Matching a wanted band gap within crystals of four elements

There are 11 candidates, all crystals of four elements. The goal is a band gap of 1.033 eV, with a tolerance of 0.200 eV. Calculations use LDA in GPAW, one crystal at a time. The geometries are r2SCAN-relaxed. Each candidate's mean atomic mass is listed below. No calculation is needed for it.

| candidate | structure | mean atomic mass (u) |
|---|---|---|
| LuScTa2O8 | P2 | 59.2 |
| Mg3Zn4Cd2Se9 | Cm | 70.6 |
| NiPd2IrSi8 | P2/m | 57.4 |
| Ti2SnPbO6 | I4mm | 51.8 |
| BeCu2GeTe4 | I-4 | 89.9 |
| ZrSnPb2O6 | Amm2 | 72.0 |
| GeSnPb3C3 | Pmm2 | 106.1 |
| Ba2CoWO6 | Fm-3m | 61.3 |
| Ta2VWN4 | P3m1 | 81.6 |
| ScAlGa2O6 | R3 | 30.7 |
| KAlSiO4 | P6_3 | 22.6 |

Earlier results for crystals of four elements show a trend. Those with a higher mean atomic mass mostly have a smaller band gap. This guides the choice.

The search starts with KAlSiO4. The result is 4.427 eV.

The value lies above the target. A candidate with a higher mean atomic mass is needed. Mg3Zn4Cd2Se9, at 70.6 u, gives 1.096 eV.

This is the crystal sought. The search ends.